The question is at which biaxial strain in the (10-10) plane the density of Al3Ga2As5 (R3m) reaches 4.42 g/cm³, within 0.02 g/cm³. Calculations with PBE in VASP answer it. Runs can be carried out at -4.5, -3, -1.5 and 0 % and at no other settings.

The first setting tried is 0 %. The calculation gives 4.18 g/cm³. At this point the value is too low. The relevant fact is that stretching a crystal usually lowers its density. This points to -3 % as the next setting. The run gives 4.36 g/cm³. Drawing a straight line through the last two results gives about -4.0 % for the target. The nearest setting available is -4.5 %. It yields 4.45 g/cm³. No available setting meets the target. The results for -4.5 % and -3 % lie on either side of 4.42 g/cm³. Both miss the tolerance. The closest is -4.5 %, which gives 4.45 g/cm³. Straight-line interpolation puts the target at about -4.0 %.

The following table collects every run described so far. The rows follow the order of the calculations.

| strain (%) | density (g/cm³) |
|---|---|
| 0 | 4.18 |
| -3 | 4.36 |
| -4.5 | 4.45 |